## Finding a desired ionisation energy among single layers

The goal is an ionisation energy of 7.234 eV, within 0.090 eV. We test 10 single layers one by one, using HSE06 in VASP. We used structures relaxed with r2SCAN. For each candidate, the band gap is known from earlier calculations. The values are as follows.

| candidate | band gap (eV) |
|---|---|
| In2Sb4Te3Se6 | 0.67 |
| Zr2TeSeS2 | 0.63 |
| Hf2Se3S | 1.51 |
| BSb | 0.60 |
| HfSn3S8 | 1.69 |
| HfSn2S6 | 1.90 |
| Pt2SnTe6 | 0.85 |
| Bi5SbTe2Se7 | 1.23 |
| Pt2SnSe4S2 | 2.45 |
| HfSn2Se6 | 1.03 |

For single layers, band gap and ionisation energy mostly rise together in earlier results. A larger band gap therefore suggests a higher ionisation energy.

We start with Zr2TeSeS2. It gives 5.745 eV.

Since the value is too low, we try HfSn3S8. Its band gap of 1.69 eV is larger. The result is 7.262 eV.

It meets the target within the tolerance. The search ends after two runs.